## On the thickness of a film with (10-10) faces at which BP (wurtzite) attains a prescribed ionisation energy

We seek the thickness of a film with (10-10) faces at which BP (wurtzite) attains an ionisation energy of 5.34 eV, within 0.01 eV, using rSCAN calculations in GPAW 26.7.0. Before these calculations, the structures were relaxed using PBEsol. Calculations are, however, available only at 8.3, 11, 13.8 and 16.5 Å, so the answer must be drawn from these settings alone.

At 13.8 Å, the calculation yields 5.14 eV.
The value falls short of the target. Since one run alone does not reveal the direction of change, a further calculation is performed at 8.3 Å, yielding 5.34 eV.
With the target met to within the tolerance, nothing further is required.